# Search over biaxial strain in the (0001) plane for a specified in-plane stress of Si3Ge3N8 (R3)

This entry records a search for the biaxial strain in the (0001) plane at which Si3Ge3N8 (R3) has an in-plane stress of -8.3 GPa, to within 0.8 GPa. All runs use PBEsol in VASP. Only the settings -1.5, -0.75, +0.75 and +1.5 % were available for the calculations.

The initial run at -0.75 % returned -3.9 GPa. Given that more stretching needs more tensile stress, a value that is too high indicates on which side the next setting should lie. Accordingly, -1.5 % was chosen and gave -8.0 GPa. The result agrees with the target of -8.3 GPa within the tolerance, so no further runs are needed. The search took two runs.